# Density of TaB2 (P6/mmm) as a function of share of Ta replaced by V

The task is to locate the share of Ta replaced by V for which the density of TaB2 (P6/mmm) equals 10.48 g/cm³, with a tolerance of 0.40 g/cm³. All runs use PET-OMAD-S in UPET. Calculations are available only at 0, 33.3, 66.7 and 100 %, so the question can be answered only for these settings.

The first run, at 100 %, gives 5.24 g/cm³. Because the opening run at the extreme end of the range already produced a value below the target, the search could move in one direction only. At 33.3 % the result was 10.20 g/cm³. With this value inside the tolerance, no further runs are needed.